At which strain along [100] under uniaxial stress does the mean nearest-neighbour distance of TiTaSi4 (F222) come to 2.5386 Å, within 0.0004 Å? This was determined from PBEsol calculations performed in SIESTA. Runs are available at 0, +1.5, +3 and +4.5 % and at no other settings.

The first calculation, at +4.5 %, gave 2.5446 Å. The value obtained so far was too high. Since stretching a crystal usually moves its atoms apart, the next run used +1.5 %, which gave 2.5386 Å. The result is within the tolerance, and no further runs were needed. In total the search took two runs.